For SrF2 (fluorite), the minimum direct gap is to reach 7.034 eV, within 0.007 eV. The biaxial strain in the (110) plane needed for this is found with PBEsol calculations in Quantum ESPRESSO 7.5. The calculations cover only the settings -1.6, -0.8, 0, +0.8 and +1.6 %.

A first run is made at 0 %. The result is 6.993 eV. The value is too low. The direction is not yet known. A second run at +1.6 % gives 6.859 eV.

By a linear estimate from the last two runs, the target lies at about −0.49 %. The next run is at −0.8 %, the closest setting. It gives 7.014 eV. The direction was right, but the step was too small. A run further on, at −1.6 %, gives 7.032 eV. With this, the target is reached. Four runs were needed in total.